**Finding the biaxial strain in the (001) plane at which Al2O3 (Pna2_1) reaches a target density**

The question addressed here is the biaxial strain in the (001) plane needed for the density of Al2O3 (Pna2_1) to reach 3.81 g/cm³ within 0.01 g/cm³. It is answered by rigid-ion Morse calculations run in LAMMPS. Calculations are available only at -2, -1, 0, +1 and +2 %.

At 0 %, the starting point, the value is 3.90 g/cm³.

It is known that stretching a crystal usually lowers its density. Given a result that is too high, the search continued with +1 %, which gave 3.86 g/cm³.

A straight line through the previous two results crosses the target at about +2.2 %. Taking the nearest available setting, +2 %, yields 3.81 g/cm³.

This meets the target 3.81 g/cm³ within the tolerance, and no further run is needed.